Finding the pressure at which Ba2LaRuO6 (P-1) reaches a given mean nearest-neighbour distance

The task is to determine at which pressure the mean nearest-neighbour distance of Ba2LaRuO6 (P-1) comes to 2.1298 Å within 0.0030 Å. Each run is an HSE06 calculation in VASP. We are restricted to the settings 0, 4, 8 and 16 GPa, and no other runs can be performed.

The first run, at 8 GPa, gives 2.1128 Å. At this stage the value is too low. It is known that pressure usually brings the atoms closer together, and so the setting 0 GPa should bring the value closer to the target. The run gives 2.1495 Å. Drawing a straight line through the last two results, we expect the target near 4.3 GPa. We therefore run at 4 GPa, the closest setting available, and obtain 2.1300 Å. The result is within the tolerance of the target, so we stop here, having made three runs.